For Cd3Te2Se (P3m1), the pressure giving a change in volume per atom of -10.57 % within 0.40 % is located with PET-MAD-S 1.6 calculations in UPET 0.3.1. Runs exist for 1.5, 3, 4.5 and 6 GPa and for no other setting.

At 4.5 GPa, the first run yields -8.66 %. Too high, but with one run the direction is unknown. A second run at 1.5 GPa gives -3.38 %. A linear estimate from the last two runs puts the target at about 5.6 GPa. The nearest setting available is 6 GPa, which gives -10.79 %. This meets the target within tolerance, which ends the search.

The runs described above are summarized in the following table, in order of execution.

| pressure (GPa) | change in volume (%) |
|---|---|
| 4.5 | -8.66 |
| 1.5 | -3.38 |
| 6 | -10.79 |